Goal: the biaxial strain in the (0001) plane at which SiGe7 (P3m1) has an in-plane stress of −1.70 GPa, within 0.20 GPa. Calculations with PBE in GPAW 26.7.0. Runs are possible only at -1, -0.5, +0.5 and +1 %.

Run 1, at −0.5 %, gives −0.80 GPa.

Value too high. Because more stretching needs more tensile stress, the search moves to −1 %. Result: −1.66 GPa.

This is within tolerance, and the search ends after two runs.